Calculations with PBEsol in CP2K 2026.2 are used to find, among 13 crystals that contain gallium, one with an effective electron mass of 0.17 mₑ within 0.02 mₑ. Each calculation treats a single candidate.

For each candidate, the table below gives the minimum direct gap obtained in previous calculations.

| candidate | structure | minimum direct gap (eV) |
|---|---|---|
| Al2Ga2InAs5 | Cm | 0.53 |
| Y3GaO6 | R3 | 4.30 |
| MgZnGa4O8 | F-43m | 2.82 |
| GaF3 | R-3c | 4.76 |
| AlGaO3 | C2/m | 3.38 |
| Ga2AsP | Pmn2_1 | 0.69 |
| Ga2B3PN4 | Imm2 | 0.90 |
| Sc4AlGaN6 | C2/m | 1.46 |
| MnGa2O4 | spinel | 0.88 |
| Al2Ga2InAs5 | R3m | 0.30 |
| GaInO3 | R32 | 1.54 |
| Y2ScGaN4 | R-3m | 1.33 |
| AlGa4Sb5 | I-4 | 0.33 |

Within crystals that contain gallium, those with a larger minimum direct gap have in earlier results mostly shown a larger effective electron mass. The next candidate is chosen with this in mind.

Y2ScGaN4 is calculated first and gives 0.30 mₑ.

The result exceeds the target. The next candidate is therefore Al2Ga2InAs5 (R3m), whose minimum direct gap is smaller at 0.30 eV. Its result is 0.04 mₑ.

A straight line through the two latest results reaches the target at a minimum direct gap near 0.81 eV. With 0.88 eV, MnGa2O4 is the nearest remaining candidate and gives 0.25 mₑ.

Joining the two most recent results by a straight line indicates a minimum direct gap of about 0.66 eV. Among those left, Ga2AsP (0.69 eV) lies nearest and gives 0.16 mₑ.

With this result the search among the crystals is complete, after four runs.